Among 13 crystals that contain aluminium, we look for one whose band gap comes to 1.209 eV within 0.200 eV, calculating the band gap with HSE06 in VASP for one candidate after another. All structures had first been relaxed with r2SCAN, and the present calculations were carried out on these relaxed structures. Each candidate's mean atomic mass is known beforehand, as the following table shows.

| candidate | structure | mean atomic mass (u) |
|---|---|---|
| LaLu5ScAlO12 | Cm | 63.9 |
| AlGaInSb3 | P3m1 | 96.1 |
| Al2Ga2SbAs3 | Pm | 67.5 |
| Sc3Al2GaN6 | Pmm2 | 28.5 |
| Al4InSb4N | R3m | 72.4 |
| Al2In4B2SbAs7 | Amm2 | 73.8 |
| ZnAlSbS | R3m | 61.5 |
| Al2InAsP2 | I-4m2 | 50.9 |
| GaAl3N4 | R-3m | 25.8 |
| Al2BP3 | I-4m2 | 26.3 |
| AlGa2Sb3 | Imm2 | 88.6 |
| Al5SbAs3P | Cm | 51.2 |
| TaNbAl2O8 | P2 | 38.0 |

Earlier results for crystals that contain aluminium show that those with a higher mean atomic mass mostly have a smaller band gap. This guides the choice among the candidates. A first calculation, for Sc3Al2GaN6, gives 2.075 eV. This is too high, so a crystal with a higher mean atomic mass comes next: TaNbAl2O8, whose mean atomic mass is 38.0 u. It gives 4.859 eV. The result for TaNbAl2O8 departs from the target, against the rule of thumb, which makes clear that the mean atomic mass is not all that counts. The search proceeds nonetheless. As the last result is too high, we move to AlGa2Sb3, whose mean atomic mass is higher at 88.6 u, and obtain 1.258 eV. This is the crystal that was sought, and the search ends here.